## Screening crystals of space group P4mm by mean nearest-neighbour distance

Which of 11 crystals of space group P4mm has a mean nearest-neighbour distance of 2.913 Å, within 0.030 Å? We answer this by calculating the mean nearest-neighbour distance with PBE in Quantum ESPRESSO, one candidate after the other.

We already have the mean atomic mass for all candidates, as listed here.

| candidate | mean atomic mass (u) |
|---|---|
| FePdRh2 | 92.0 |
| TiAgRuW | 110.2 |
| Co2NiAg | 71.1 |
| WMoO6 | 47.0 |
| Ti7Al4Cu3 | 45.3 |
| CaZrO3 | 35.9 |
| Hf3TiC2N2 | 79.4 |
| Cu4SbAs | 75.1 |
| ZrInAuPd | 127.4 |
| Ti2ZnN2 | 37.8 |
| MnFeCoPd | 69.0 |

In earlier results for crystals of space group P4mm, the mean nearest-neighbour distance has mostly been larger where the mean atomic mass is higher, so the mean atomic mass serves as a guide for picking candidates.

First up is WMoO6, with a result of 1.819 Å. That is too low, so the next candidate has a higher mean atomic mass: ZrInAuPd, with 127.4 u. It gives 2.901 Å. Since this matches 2.913 Å within the tolerance, the search ends with this crystal.